This section follows a search through 10 films with (10-10) faces that contain palladium for a surface energy of 1.91 J/m², with a tolerance of 0.05 J/m², where each candidate was calculated in turn with PBE in VASP.

Previous calculations supply the mean nearest-neighbour distance for all candidates, listed in the table that follows.

| candidate | crystal structure | film | mean nearest-neighbour distance (Å) |
|---|---|---|---|
| PdSb(10-10) | NiAs type | 10.7 Å | 2.720 |
| Ni2Pd(10-10) | CdI2 type | 4.6 Å | 2.429 |
| Pd(10-10) | hcp | 9.6 Å | 2.701 |
| NiPd(10-10) | R-3m | 3.9 Å | 2.491 |
| TiPdGe(10-10) | P-62m | 15.4 Å | 2.572 |
| CoPd(10-10) | R-3m | 6.2 Å | 2.486 |
| FePd(10-10) | R-3m | 4.7 Å | 2.490 |
| PdBi(10-10) | NiAs type | 11.2 Å | 2.834 |
| Co2Pd(10-10) | CdI2 type | 4.6 Å | 2.386 |
| AuPdSn2(10-10) | P-3m1 | 14.7 Å | 2.760 |

Earlier results for films with (10-10) faces that contain palladium show that those with a larger mean nearest-neighbour distance mostly have a lower surface energy, and this guided the choice of candidates. For TiPdGe(10-10), the first candidate, the calculated surface energy is 1.69 J/m². To raise the value, the search moves to a smaller mean nearest-neighbour distance and takes NiPd(10-10) (2.491 Å), which gives 1.66 J/m². Against the expected trend, the result for NiPd(10-10) lies further from the target, a sign that more than the mean nearest-neighbour distance matters. The search proceeds. As the result falls short of the target, Ni2Pd(10-10), with a smaller mean nearest-neighbour distance of 2.429 Å, is calculated next and gives 1.80 J/m². Being too low, the result leads to Co2Pd(10-10), a candidate with a smaller mean nearest-neighbour distance of 2.386 Å. Its calculation gives 1.88 J/m². This is the crystal the search was looking for, so no further candidates were examined.